# Reaching a chosen lattice parameter a in LiCd (R-3m) by adjusting the share of Cd replaced by In

Using VASP 6.6.1 at the PBEsol level, we search for the share of Cd replaced by In that brings the lattice parameter a of LiCd (R-3m) to 3.055 Å within 0.003 Å. We considered exclusively the values 0, 6.25, 12.5 and 25 %.

A first calculation at 0 % returns 3.000 Å.

An initial calculation at the limit of the range gave a value below the target. Only settings in one direction are therefore left, and 12.5 % follows with 3.028 Å.

Next comes 25 %, the setting closest to the linear estimate of about 24.6 %. It gives 3.055 Å.

This lies within the tolerance of the target, so the search ends after three runs.